Calculations with optB88-vdW in SIESTA are used to identify which of 15 crystals of three elements has a mean nearest-neighbour distance of 2.55 Å, within 0.03 Å. The candidates are treated one at a time.

The known mean atomic masses of the candidates are listed in the table below.

| candidate | structure | mean atomic mass (u) |
|---|---|---|
| ZnCdSe2 | P3m1 | 84 |
| CdAsSe3 | R-3 | 85 |
| GeSn4C3 | P3m1 | 73 |
| Ge3Sn3N8 | Imm2 | 49 |
| NaSrAs | half-Heusler | 62 |
| ZnAgPt2 | Pmmm | 141 |
| Hf2TeS3 | P3m1 | 97 |
| GaInP2 | P3m1 | 62 |
| Al2InSb3 | P3m1 | 89 |
| NaBiO3 | R-3 | 56 |
| TaSbO5 | I4mm | 55 |
| CuAg3Cl4 | P-43m | 66 |
| GaAlP2 | P-4m2 | 40 |
| NiRu3Si8 | Pm-3m | 49 |
| AlBN2 | P-6m2 | 16 |

Among crystals of three elements, a higher mean atomic mass has mostly gone with a larger mean nearest-neighbour distance in earlier results, and the search makes use of this.

The first candidate is GeSn4C3, whose mean nearest-neighbour distance comes out as 2.29 Å. With the value too low, Al2InSb3 is chosen next for its higher mean atomic mass of 89 u. Its result is 2.73 Å. A straight line through the last two results puts the target at a mean atomic mass of about 82 u. ZnCdSe2 comes nearest among those left, at 84 u. It gives 2.55 Å. The search is complete, since this crystal meets the target, 2.55 Å.